Search over biaxial strain in the (001) plane for a specified maximum zone-centre phonon frequency without LO shift of Pt3Rh (Cu3Au type)

Target for this series: a maximum zone-centre phonon frequency without LO shift of 198 cm⁻¹ for Pt3Rh (Cu3Au type), within 1 cm⁻¹, by adjusting the biaxial strain in the (001) plane. Calculations are done with r2SCAN in VASP. Calculations could be carried out only at the following settings: -1.2, 0, +1.2 and +2.4 %.

The initial run at 0 % returned 203 cm⁻¹.

As the value is too high and the direction is not yet known, a second point was calculated at +2.4 %. The result was 198 cm⁻¹.

The result agrees with the target of 198 cm⁻¹ within the tolerance, so no further runs are needed. The search took two runs.